The share of Zn replaced by Pt at which the density of states near the Fermi level of ZnNi (P4/mmm) comes to 0.4 states/eV per atom, within 0.1 states/eV per atom, is sought. Calculations were performed with PBE in VASP 6.6.1. No settings other than 0, 33.3, 66.7 and 100 % were considered in the calculations.

The search is started at 66.7 %, where 1.2 states/eV per atom is obtained. As the value is too high and a single run gives no direction, a further run at 33.3 % is required. It gives 0.8 states/eV per atom. The direction of the last step was correct, but the step was too small. A run at 0 %, further in the same direction, gives 0.4 states/eV per atom. The deviation from the target is within the tolerance. The search was therefore closed.